For AlSb (zinc blende), the aim was to find the thickness of a film with (110) faces at which the ionisation energy reaches 5.153 eV, to within 0.004 eV. The calculations were made with HSE06@PBE in GPAW. Before these calculations, the structures were relaxed with r2SCAN. Runs are possible only at the following settings: 6.6, 8.8, 11 and 13.2 Å.

The first run, at 11 Å, gave 5.162 eV.

This value is too high. As one run does not show which way to go, I tried 13.2 Å next, which gave 5.152 eV.

With this result the target is met within the tolerance, after two runs.